Search among 10 crystals that contain aluminium for a minimum direct gap of 4.2 eV, tolerance 0.1 eV. Method: PBE in VASP, one candidate per run. Volume per atom for each candidate, known from earlier calculations:

| candidate | structure | volume per atom (Å³) |
|---|---|---|
| YAl2GaN4 | I4/mmm | 10.790 |
| ScAlBi2O6 | Imm2 | 13.135 |
| AlIn2SbP2 | I-4m2 | 27.208 |
| AlGa3In2N6 | Pm | 12.966 |
| Al3BN4 | Pm | 9.438 |
| Al2B2PN3 | Cm | 9.935 |
| Al3InAsP3 | Pmm2 | 22.789 |
| Sc5Al3N8 | P2/m | 10.551 |
| AlGa3In2N6 | Cm | 12.920 |
| Ga3AlAs4 | Pmm2 | 23.699 |

Guide for the choice: among crystals that contain aluminium, a larger volume per atom has mostly come with a smaller minimum direct gap in earlier results.

First candidate: ScAlBi2O6. Its minimum direct gap is 2.1 eV. Below target. Next candidate: Al3BN4, whose volume per atom is smaller at 9.438 Å³. Result: 4.2 eV. This is the crystal in question, and the search is done.